The aim is to identify, among 14 crystals of space group R3m, one whose elastic constant C12 equals 128 GPa within 4 GPa. Each candidate is calculated separately in SevenNet 0.13.0 using SevenNet-l3i5. The following table lists the mean nearest-neighbour distance of the candidates, taken from previous calculations.

| candidate | mean nearest-neighbour distance (Å) |
|---|---|
| AlGa4AsP4 | 2.387 |
| Si3Ge7 | 2.430 |
| GaCuO2 | 1.912 |
| GaIn4As5 | 2.623 |
| In5Sb4As | 2.816 |
| Co2NiMoSi8 | 2.323 |
| GaBSbAs | 2.238 |
| Mg2ZnCdO4 | 2.172 |
| CdCuO2 | 2.049 |
| In4BiAsP2 | 2.651 |
| Y2Sc2InN5 | 2.349 |
| NbSiC2 | 1.969 |
| ZrVWC2 | 2.139 |
| AlIn4N5 | 2.097 |

Earlier results for crystals of space group R3m show that those with a larger mean nearest-neighbour distance mostly have a lower elastic constant C12. This trend guides the choice of the next candidate.

Calculated first, In5Sb4As gives an elastic constant C12 of 31 GPa. Too low. The search turns to GaBSbAs, whose mean nearest-neighbour distance of 2.238 Å is smaller, and finds 43 GPa. With the value too low, NbSiC2 is chosen next for its smaller mean nearest-neighbour distance of 1.969 Å. The calculation returns 127 GPa. The result is within the tolerance, and the search ends with this crystal.